Using WC in GPAW, we will calculate the band gap of 15 crystals that contain aluminium one by one until we find one at 0.84 eV, allowing a deviation of 0.10 eV. Before these calculations, the crystal structures had been relaxed with PBEsol.

The mean atomic mass of each candidate is already known, as listed in the table below.

| candidate | structure | mean atomic mass (u) |
|---|---|---|
| LaAlFe2O6 | R32 | 37 |
| AlGaO3 | Cm | 29 |
| Y2AlP3 | P-6m2 | 50 |
| Al2InAs2P | P3m1 | 58 |
| AlGa5N6 | P31m | 38 |
| Al3SbP2 | P3m1 | 44 |
| YAlN2 | C2/m | 36 |
| Al2InAsP2 | P3m1 | 51 |
| TiTaAl2 | Cmmm | 71 |
| AlGaB2N4 | Cm | 22 |
| AlFeNiIr | Pmmm | 83 |
| ScAlO3 | I4/mcm | 24 |
| Al4CoNiPd2 | I4mm | 55 |
| TaAlO4 | Pbcn | 45 |
| YAl2GaN4 | Pm | 34 |

Here a trend helps: among crystals that contain aluminium, a higher mean atomic mass mostly goes with a smaller band gap, according to earlier results. This guides which candidate to try next.

We begin with Y2AlP3. Its calculated band gap is 0.00 eV. This is too low, so a crystal with a lower mean atomic mass is taken next: LaAlFe2O6, with 37 u. It gives 0.00 eV. Because the result is too low, we choose AlGaO3, whose mean atomic mass of 29 u is lower. Its result is 3.12 eV. Because the result is too high, we choose YAlN2, whose mean atomic mass of 36 u is higher. Its result is 0.82 eV. This is the crystal we were looking for, so the search is finished.